The question for AlAgO2 (R-3m) is at which share of Al replaced by Sc its lattice parameter c reaches 18.2402 Å, within 0.0060 Å. We answer it with LDA calculations in SIESTA. We can run the calculation at 0, 33.3, 66.7 and 100 %, but not at settings between these values.

Our first calculation was done at 33.3 %. It gives 18.2254 Å. Too low, and with one run we do not know in which direction to change the setting. The second run, at 0 %, gives 18.1803 Å. The value moved the wrong way, so the next setting is 100 %, on the other side, with a result of 18.3313 Å. The target lies between the results at 33.3 % and 100 %, so the next run is at 66.7 %, between the two. It gives 18.2398 Å. The value is within the tolerance, and we stopped the search at this point, after four runs in total.

The runs described so far are summarised below, in the order in which we made them.

```json
[
  {"share replaced (%)": 33.3, "c (Å)": 18.2254},
  {"share replaced (%)": 0, "c (Å)": 18.1803},
  {"share replaced (%)": 100, "c (Å)": 18.3313},
  {"share replaced (%)": 66.7, "c (Å)": 18.2398}
]
```